This search covers 14 crystals of three elements, and the aim is a density of 4.0 g/cm³ within 0.3 g/cm³. Candidates are calculated one by one with MACE-MPA-0 in MACE.

Already known for all candidates, the mean atomic mass is listed below.

```
candidate         structure  mean atomic mass (u)
Zn3SnO4                  Cm                 47.36
Ti2Sn3O10           P-42_1m                 40.79
PdPt3Si2               Amm2                124.64
Zr3Nb2O10              C2/m                 41.30
ZrRu6Si6             P6/mmm                 66.63
YRu3Si2              P6/mmm                 74.71
NiCu2Ir                P3m1                 94.50
TiSi3O8                Cmmm                 21.68
MoTe2O9                Cmmm                 41.26
NiHgF3     cubic perovskite                 63.26
Sr3SnSe                P3m1                 92.11
AuHO                   Fddd                 71.33
Hf2Si3Ge                 C2                 85.64
FeCuSe2                P3m1                 69.33
```

For crystals of three elements, earlier results point to a link: a higher mean atomic mass usually comes with a higher density. The search uses this as a guide.

The search opens with Zr3Nb2O10, which gives 6.2 g/cm³. This is too high, so a crystal with a lower mean atomic mass is next: Ti2Sn3O10, with 40.79 u. It gives 5.7 g/cm³. Since the result is above the target, the next candidate has a lower mean atomic mass. The choice is TiSi3O8 (21.68 u), which gives 4.2 g/cm³. That value lies close enough to 4.0 g/cm³, and this crystal ends the search after three runs.